Screening crystals that contain calcium by minimum direct gap

Among 12 crystals that contain calcium, we look for a minimum direct gap of 1.71 eV, within 0.20 eV. Calculations with PBEsol in GPAW 26.7.0 test the candidates one after another. Each candidate comes with a known mean atomic mass:

```json
[
  {"candidate": "Ca4Cl5F3", "structure": "P-43m", "mean atomic mass (u)": 32.88},
  {"candidate": "Sr2CaO3", "structure": "P-3m1", "mean atomic mass (u)": 43.89},
  {"candidate": "Ca8Bi3AsO2", "structure": "Amm2", "mean atomic mass (u)": 75.32},
  {"candidate": "Ca2BeF6", "structure": "Immm", "mean atomic mass (u)": 22.57},
  {"candidate": "BaSrCa2Sn2", "structure": "Pmn2_1", "mean atomic mass (u)": 90.42},
  {"candidate": "CaF2", "structure": "Pnma", "mean atomic mass (u)": 26.02},
  {"candidate": "SrCaZr2O6", "structure": "Fm-3m", "mean atomic mass (u)": 40.61},
  {"candidate": "CaHfS3", "structure": "P3m1", "mean atomic mass (u)": 62.95},
  {"candidate": "SrCaO4", "structure": "I422", "mean atomic mass (u)": 31.95},
  {"candidate": "Ca2HfPbO6", "structure": "P4/mmm", "mean atomic mass (u)": 56.18},
  {"candidate": "Ca2ScNbO6", "structure": "P4/mmm", "mean atomic mass (u)": 31.40},
  {"candidate": "CaAsO3", "structure": "Fm-3m", "mean atomic mass (u)": 32.60}
]
```

The choice is guided by earlier results. In crystals that contain calcium, a higher mean atomic mass mostly comes with a smaller minimum direct gap.

We start with Ca4Cl5F3. The result is 5.10 eV.

Above target, so the search turns to a higher mean atomic mass. CaHfS3 has 62.95 u and gives 1.44 eV.

By a straight line through the last two points, the target needs a mean atomic mass near 60.73 u. Ca2HfPbO6 is closest, at 56.18 u, and gives 1.67 eV.

That is close enough to 1.71 eV. The search ends after three runs.